Among 10 films with (11-20) faces, one with a surface energy of 2.6 J/m², to within 0.1 J/m², is sought. Each candidate is calculated in turn with PET-OMAD-S in UPET 0.3.1.

Earlier calculations provide the mean nearest-neighbour distance of all candidates. They are listed here.

```
candidate          crystal structure    film  mean nearest-neighbour distance (Å)
MoN(11-20)                   WC type   8.5 Å                                 2.10
ZnCdSe2(11-20)                   R3m   6.2 Å                                 2.45
LaHg2(11-20)                  P6/mmm   5.0 Å                                 3.16
Si3Ge4C(11-20)                  P3m1   3.8 Å                                 2.17
Hg2AsI(11-20)                    R3m   6.8 Å                                 2.59
YScInN3(11-20)                  P3m1  10.1 Å                                 2.17
CdTe(11-20)                 wurtzite   7.0 Å                                 2.76
HfTiTaN3(11-20)                 P3m1   7.7 Å                                 2.07
LuScPt2Bi2(11-20)                R3m   9.3 Å                                 2.71
Mg2Zn2SeS3(11-20)               P3m1   7.9 Å                                 2.33
```

For films with (11-20) faces, earlier results link the mean nearest-neighbour distance to the surface energy: where the mean nearest-neighbour distance is larger, the surface energy is mostly lower. The choice of candidates follows this.

Si3Ge4C(11-20) comes first and gives a surface energy of 0.8 J/m². Too low, so the search moves to a smaller mean nearest-neighbour distance. HfTiTaN3(11-20), with 2.07 Å, gives 2.6 J/m². This crystal meets the target of 2.6 J/m², so the search stops here.